At which strain along [001] under uniaxial stress does the volume per atom of Sr2Cu3Br2O4 (I4/mmm) come to 19.00 Å³, to within 0.02 Å³? We answer this question with SevenNet-l3i5 calculations in SevenNet 0.13.0. Only the settings -1, -0.5, 0, +0.5 and +1 % may be used for runs. Intermediate values are not accessible.

The calculation at +0.5 %, our starting point, gives 19.15 Å³. As the value found so far is too high and stretching a crystal usually gives it more volume, the search continues with 0 %. The result at this setting is 19.07 Å³. Drawing a straight line through the two most recent points, we expect the target at roughly −0.44 %. The closest setting we can use is −0.5 %. It gives 18.99 Å³. The result is within the tolerance, so the target of 19.00 Å³ is met and no further runs are needed.